We search for the pressure that brings the change in volume per atom of FePd (P4/mmm) to -4.309 %. The tolerance is 0.200 %. All runs use r2SCAN in VASP. The runs are limited to 2.5, 5, 7.5 and 10 GPa.

The search begins with a run at 7.5 GPa, which gives -3.743 %.

The value is above the target. The direction is not yet known, so a second run follows at 5 GPa. It gives -2.605 %.

The value moved away from the target. So we turn around and run at 10 GPa. The result is -4.812 %.

Between 7.5 GPa and 10 GPa the result passes the target of -4.309 %. Still, neither setting comes within the tolerance. We report 10 GPa, with -4.812 %, as the closest. The target would be reached at about 8.8 GPa on a straight line between them.

The table gives each run in the sequence in which it was done.

| pressure (GPa) | change in volume (%) |
|---|---|
| 7.5 | -3.743 |
| 5 | -2.605 |
| 10 | -4.812 |